## Screening crystals of space group C222 by maximum zone-centre phonon frequency without LO shift

The goal is a maximum zone-centre phonon frequency without LO shift of 1085.7 cm⁻¹, within 30.0 cm⁻¹. There are 10 crystals of space group C222 to choose from, and each is calculated with MACE-MPA-0+D3(BJ) in MACE only when needed.

For every candidate, the mean atomic mass is already available:

```
candidate  mean atomic mass (u)
Ti2GeO6                    29.4
Al2InAs3                   65.6
Si2CO6                     18.2
Zr3TiO8                    37.5
Zr2GeO6                    39.0
Zr2HfSnO8                  50.6
Hf2GeO6                    58.4
Ge2SnO6                    40.0
W2MoSi6                    70.2
Ge2CO6                     28.1
```

Earlier results for crystals of space group C222 show that those with a higher mean atomic mass mostly have a lower maximum zone-centre phonon frequency without LO shift, and this guides the choice. The first candidate is Al2InAs3, with a maximum zone-centre phonon frequency without LO shift of 350.4 cm⁻¹. With the value below the target, Si2CO6 is chosen for its lower mean atomic mass of 18.2 u. It yields 1221.4 cm⁻¹. Drawing a straight line through the last two results gives a mean atomic mass of about 25.6 u. The closest remaining candidate is Ge2CO6, at 28.1 u, which gives 1081.0 cm⁻¹. That is within the tolerance, so this crystal is the answer, found after three runs.